Task: find the pressure at which the minimum direct gap of Sn2SeS (Pmn2_1) reaches 0.57 eV, within 0.01 eV. Each run calculates the minimum direct gap with LDA in Quantum ESPRESSO. Geometries were relaxed with rVV10 in a preceding step. The available settings are 0, 2, 4 and 6 GPa. Runs at other settings are not possible.

A first run at 0 GPa yields 0.91 eV. The value from the first run, made at an end of the range, is too high. The settings left all lie on one side. The next run uses 4 GPa and yields 0.59 eV. Since the last step fell short, the next run goes on to 6 GPa and gives 0.56 eV. The tolerance is met, which completes the search after three runs.